Here we want to know what thickness of a film with (11-20) faces brings the electron affinity of CdZnS2 (R3m) to 3.643 eV, within a tolerance of 0.020 eV. Each step is a calculation with HSE06 using VASP. Before these calculations, the crystal structures had been relaxed with PBEsol. You cannot pick any value you like here. Runs are possible at 3.9, 5.9, 7.9 and 9.8 Å, and at no other settings.

As a first run, we take 5.9 Å. This gives 3.466 eV. Too low so far. One run is not enough to tell the direction, so the next calculation is at 3.9 Å, giving 3.215 eV. Because the last step took us away from the target, the next setting is 7.9 Å, on the opposite side, giving 3.601 eV. Since the last step helped but did not go far enough, we continue to 9.8 Å, which yields 3.645 eV. That is within the tolerance of the target, so the search is finished.